The search ran over 9 sheets that contain hafnium, looking for an effective hole mass of 0.21 mₑ within 0.01 mₑ. Candidates were calculated one after another with GLLB-SC in GPAW. All the crystal structures had been relaxed beforehand with PBE+D3(BJ), and those were the structures the calculations used. Here is the minimum direct gap for each candidate, as known from earlier calculations.

| candidate | form | minimum direct gap (eV) |
|---|---|---|
| HfSnSe4 | single layer | 1.76 |
| HfS2 | 5 layers | 2.86 |
| HfS3 | 2 layers | 2.08 |
| ZrHfSe2S2 | single layer | 1.46 |
| ZrHfS4 | 3 layers | 2.10 |
| ZrHf3S8 | single layer | 2.29 |
| HfSe2 | single layer | 2.25 |
| ZrHfSe4 | single layer | 1.14 |
| HfNCl | single layer | 3.83 |

Earlier work on sheets that contain hafnium had shown that a larger minimum direct gap mostly meant a larger effective hole mass, so we chose accordingly.

The search began with HfSnSe4, at 0.31 mₑ. That was too high, so the next crystal had a smaller minimum direct gap. It was ZrHfSe2S2, with 1.46 eV, and it gave 0.23 mₑ. From the last two results, a straight line gave about 1.38 eV as the minimum direct gap to aim for. Among the remaining crystals ZrHfSe4 was closest, at 1.14 eV, and it gave 0.21 mₑ. That result met the target, and we were done after three runs.